**Screening crystals of space group R-3m that contain cobalt for a target formation energy**

This study searches among 9 crystals of space group R-3m that contain cobalt for one with a formation energy of -0.2529 eV/atom, to within 0.0300 eV/atom, calculating candidates one by one with PBEsol in VASP. The following table lists the candidates together with their known mean atomic mass.

```
candidate    mean atomic mass (u)
Li4Fe3CoSe8                    55
MnFeCo3Pd3                     76
CoPdMo2Si2                     69
Co3Ag2                         79
MnFeCo3Pt3                    109
MnFeCo3Ni3                     58
CoIrSi4                        61
Co3NiSi8                       38
GaCo                           64
```

Earlier results for crystals of space group R-3m that contain cobalt show that those with a higher mean atomic mass mostly have a higher formation energy. This trend guides the choice of the next candidate. We begin with MnFeCo3Pd3, for which the calculation gives 0.0622 eV/atom. The result lies above the target, so the next choice is MnFeCo3Ni3, with a lower mean atomic mass of 58 u. This gives -0.0063 eV/atom. Since the last result is too high, Co3NiSi8 is chosen next for its lower mean atomic mass of 38 u. The calculation gives -0.5730 eV/atom. A straight line through the last two results puts the target at a mean atomic mass of about 49 u. Of the crystals left, Li4Fe3CoSe8 comes nearest (55 u), and it gives -0.5674 eV/atom. The closest that any computed crystal came was -0.0063 eV/atom, for MnFeCo3Ni3. The earlier results and the search rule suggest that a crystal meeting the target of -0.2529 eV/atom would have a mean atomic mass between 55 u and 58 u. As no untried candidate lies between these two values, the search ends at this point with no crystal found.